Screening crystals that contain lead for a prescribed minimum direct gap

Among 12 crystals that contain lead, we look for one with a minimum direct gap of 1.03 eV within 0.08 eV. The minimum direct gap is calculated for one candidate at a time with PBEsol in VASP.

Previous calculations give the mean nearest-neighbour distance of all candidates. They are shown in the following table.

\begin{tabular}{lrr}
\hline
candidate & structure & mean nearest-neighbour distance (Å) \\
\hline
Pb3Te2Se & C2/m & 3.1122 \\
SrHfSnPbO6 & P4/mmm & 2.2046 \\
Li2GePbS4 & I-4 & 2.3638 \\
Sr2HfPbO6 & P4/m & 2.1795 \\
Cd3Pb2SeS4 & Imm2 & 2.6317 \\
Si2SnPbO8 & Cmmm & 1.8479 \\
Li2SnPbTe4 & I-4 & 2.7933 \\
Li2ZrPbSe4 & Pmm2 & 2.7044 \\
HfTi2Pb3O9 & P-3m1 & 2.0956 \\
Ti2GePbO6 & P4mm & 1.9405 \\
Cd2PbSe3 & P3m1 & 2.6839 \\
ScPb2SbO6 & P4/mmm & 2.1591 \\
\hline
\end{tabular}

Earlier results are available for crystals that contain lead. They show that the minimum direct gap mostly falls as the mean nearest-neighbour distance rises, so a larger mean nearest-neighbour distance points to a smaller minimum direct gap. This guides the selection. Starting with Li2SnPbTe4, the result is 0.85 eV. The value lies below the target. The next choice is Li2ZrPbSe4, with a smaller mean nearest-neighbour distance of 2.7044 Å. It gives 0.39 eV. The value for Li2ZrPbSe4 went the wrong way. This shows that the mean nearest-neighbour distance is not the only factor. Since the value is too low, SrHfSnPbO6 is taken next for its smaller mean nearest-neighbour distance of 2.2046 Å. The result is 2.45 eV. A linear estimate from the last two results places the target near a mean nearest-neighbour distance of 2.5491 Å. The closest remaining candidate is Cd3Pb2SeS4, at 2.6317 Å, which gives 1.09 eV. The result agrees with the target of 1.03 eV within the tolerance. This crystal is the one looked for.